The question here is simple: which strain along [110] under uniaxial stress gives LiPb (CsCl type) a Fermi velocity of 13.68 ×10⁵ m/s, to within 0.02 ×10⁵ m/s? We answer it step by step with PBEsol calculations in VASP. Runs are possible at -3.6, -2.4, -1.2 and 0 %, and at no other settings in between or beyond these.

Our first calculation is at 0 %. The result is 13.98 ×10⁵ m/s. Our first run sat at one end of the range of settings, and the value it gave was too high. The only way forward is towards the other end, so we try -2.4 % next and obtain 13.80 ×10⁵ m/s. If we draw a straight line through the last two results, it meets the target at roughly -4.0 %. We therefore run at -3.6 %, the closest available setting, and get 13.68 ×10⁵ m/s. This lies within the tolerance, so the search is finished after three runs.